Target: a band gap of 6.247 eV for SiO2 (P6_222), within 0.004 eV, to be reached by adjusting the strain along [0001] under uniaxial stress. Runs use r2SCAN in GPAW. Runs are possible only at 0, +1, +2 and +3 %.

Run one is at +2 % and gives 6.219 eV. Too low. With one point the direction is unknown, so the next run is at +1 %, giving 6.249 eV. Target reached within the tolerance after two runs, so no further runs are needed.